Finding a crystal with a given ionisation energy among films that contain aluminium

The question is which of 12 films that contain aluminium has an ionisation energy of 8.48 eV, within 0.08 eV. It is answered by calculating the ionisation energy of the candidates one by one, with HSE06@PBE in GPAW. For the relaxation of the crystal structures, which was done before these calculations, r2SCAN had been used. From earlier calculations, the band gap is already available for every candidate. These values are shown below.

```
candidate          crystal structure    film  band gap (eV)
AlGa2As3(010)                   Imm2  12.1 Å           1.56
Al2GaB3N6(10-10)                P31m   8.6 Å           3.91
AlAgO2(010)                   Pna2_1   3.4 Å           3.00
Al5SbAs3P(010)                    Cm   6.1 Å           0.86
AlGa2N3(100)                  Cmc2_1  14.2 Å           3.63
Al2GaInSb2P2(010)                 Cm   8.3 Å           1.48
AlGa3P2N2(010)                    Cm   3.5 Å           3.42
AlGaBAs3(11-20)                 P3m1   7.7 Å           1.44
AlGaO3(010)                       Cc  11.2 Å           4.89
AlInTl2Se4(100)                I-42m   8.0 Å           1.65
Al2GaAs2P(11-20)                P3m1   4.0 Å           2.69
KAlMo2O8(10-10)                P-3m1   4.9 Å           2.01
```

From earlier results it is known that, for films that contain aluminium, the ionisation energy is mostly higher when the band gap is larger. This rule, which is limited to films that contain aluminium, is followed here.

First, AlGa2As3(010) is calculated, and a value of 5.46 eV is found. The result lies below the target. For this reason AlGaO3(010) is taken next, as its band gap is larger (4.89 eV). A value of 8.46 eV is obtained. This crystal is therefore the one that was looked for, and the search is complete.